## Finding the share of Se replaced by S for a set band gap in Ge2SnPbSe4 (Pm)

Runs with rVV10 in the unnamed plane-wave code determine the share of Se replaced by S at which Ge2SnPbSe4 (Pm) has a band gap of 0.98 eV, within 0.02 eV. Only the settings 0, 25, 50, 87.5 and 100 % are available for this search.

Starting at 25 %, the calculation gives 0.73 eV.

Too low so far. Since one run cannot show the direction, the search tries 50 % next, which gives 0.84 eV.

A straight line through the last two runs reaches the target at about 82 %. The nearest available setting is 87.5 %, and it gives 0.97 eV.

The value falls within the tolerance of the target, which ends the search.

The table that follows collects the runs described above in chronological order.

```
share replaced (%)  band gap (eV)
25                           0.73
50                           0.84
87.5                         0.97
```